Search of crystals that contain barium for a specified value of longitudinal speed of sound

This section describes a search among 11 crystals that contain barium for one whose longitudinal speed of sound equals 3.7 km/s, within 0.1 km/s. Each candidate is calculated individually with MACE-MPA-0 in MACE 0.3.16. The table below gives the known mean atomic mass of every candidate.

| candidate | structure | mean atomic mass (u) |
|---|---|---|
| BaSrCuO3 | C2/m | 56.1 |
| Ba2NaCu2AgO4 | P-1 | 59.7 |
| Ba2CaAs2 | Cmc2_1 | 92.9 |
| BaCa3 | Fm-3m | 64.4 |
| Ba2ScTaO6 | Amm2 | 59.7 |
| Ba3Al3Si2Ge | R32 | 69.1 |
| Ba2LiBrO6 | Fm-3m | 45.7 |
| BaGaGeH | P3m1 | 70.2 |
| BaLiPdH3 | P6_3/mmc | 42.3 |
| BaLiAgGeSe4 | I-4 | 80.1 |
| BaCuO2 | Pmma | 58.2 |

For crystals that contain barium, previous results indicate that the longitudinal speed of sound is mostly lower where the mean atomic mass is higher. The next candidate is chosen on this basis.

The first calculation is carried out for BaLiAgGeSe4 and yields a longitudinal speed of sound of 3.3 km/s. This is too low, so a crystal with a lower mean atomic mass is chosen next: BaGaGeH, with a mean atomic mass of 70.2 u. It gives 3.8 km/s. This crystal meets the criterion, and no further candidates need to be examined.